On the share of Si replaced by Ge required for a given mean nearest-neighbour distance of NaGaSi2O6 (C2/c)

I searched for the share of Si replaced by Ge that gives NaGaSi2O6 (C2/c) a mean nearest-neighbour distance of 1.771 Å, accepting a deviation of 0.005 Å. All runs used PBEsol with VASP 6.6.1. Please keep in mind that only 0, 25, 50, 75 and 100 % can be computed. Intermediate settings are not accessible.

At 100 %, the calculation gives 1.831 Å. An extreme setting was used first, and the value it produced is too high. The remaining options are all on one side, so the next run is at 50 %, with the result 1.770 Å.

This agrees with 1.771 Å within the tolerance, so no further runs are needed. Exactly 1.771 Å would be expected at about 50.8 %, by interpolation between the runs.